Determining the biaxial strain in the (0001) plane that yields a target band gap in WS2 (R3m)

The aim is to determine the biaxial strain in the (0001) plane at which the band gap of WS2 (R3m) reaches 1.42 eV to within 0.01 eV. The question is addressed through calculations with G0W0@PBEsol in VASP 6.6.1. Prior to these calculations, the crystal structures were relaxed with PBE+D3(BJ). Runs were possible at -4.5, -3, -1.5 and 0 % only, and the discussion below is confined to these settings.

At 0 %, the initial calculation yields a value of 1.29 eV.

The value obtained at the extreme setting used first is too low. This leaves only the settings on one side to be examined, beginning with −3 %, for which the calculation gives 1.38 eV.

The straight line defined by the last two results crosses the target at roughly −4.3 %. The run at −4.5 %, the nearest setting, gives 1.45 eV.

It follows that none of the available settings satisfies the criterion. The target of 1.42 eV lies between the values obtained at −4.5 % and −3 %, two neighbouring settings, but each deviates by more than the tolerance. The smaller deviation belongs to −4.5 %, at 1.45 eV. By linear interpolation, the target would be reached at approximately −3.9 %.